Step by step: choosing the biaxial strain in the (001) plane for a wanted volume per atom in Gd2Sn2O7 (Fd-3m)

Our goal was a volume per atom of 13.17 Å³, within 0.04 Å³, for Gd2Sn2O7 (Fd-3m). The question was which biaxial strain in the (001) plane gave this, and we found out by calculation with rigid-ion Morse in LAMMPS. We could only run calculations at -4.5, -3, -1.5 and 0 %, so we limited the search to these settings.

The first run, at 0 %, gave 13.43 Å³.

We were too high at this stage. Since stretching a crystal usually gives it more volume, we moved to -3 %, on the side that should correct this. That run gave 12.87 Å³.

We drew a straight line through the last two results. It crossed the target at about -1.4 %, so we ran the nearest available setting, -1.5 %, and got 13.15 Å³.

This met the target of 13.17 Å³ within the tolerance, so we stopped.